Calculations with LDA, performed in CP2K, are used to determine the biaxial strain in its plane at which the maximum zone-centre phonon frequency without LO shift of BiSbTeSe2 (single layer) equals 185 cm⁻¹ to within 1 cm⁻¹. Within this study, a crystal can be evaluated at 0, +0.75, +1.5 and +2.25 % only.

At 0 %, the initial calculation yields 192 cm⁻¹.

The first run lay at the limit of the available settings, and its value is too high. Of the settings left, +0.75 % is taken next. The result is 188 cm⁻¹.

According to a linear estimate based on the last two runs, the target should be met at about +1.31 %. At +1.5 %, the nearest setting that can be used, the result is 185 cm⁻¹.

This value satisfies the tolerance, and the search therefore ends.